### Target lattice parameter a of Zn6Te2Se3S (P3m1): search over pressure

Runs with PBE in Quantum ESPRESSO determine at which pressure the lattice parameter a of Zn6Te2Se3S (P3m1) comes to 4.0709 Å, within 0.0070 Å. The available settings are limited to 0, 1.5, 3 and 4.5 GPa.

The first run, at 0 GPa, gives 4.1285 Å.
The value so far is too high. Since pressure usually shortens the lattice parameters, the next run uses 1.5 GPa, which gives 4.0908 Å.
The last step went the right way but not far enough. At 3 GPa the result is 4.0582 Å.
No setting meets the tolerance. The target of 4.0709 Å lies between the results for the neighbouring settings 1.5 GPa and 3 GPa, but neither is close enough. The closer is 3 GPa, with 4.0582 Å. A straight line between the two reaches the target at about 2.4 GPa.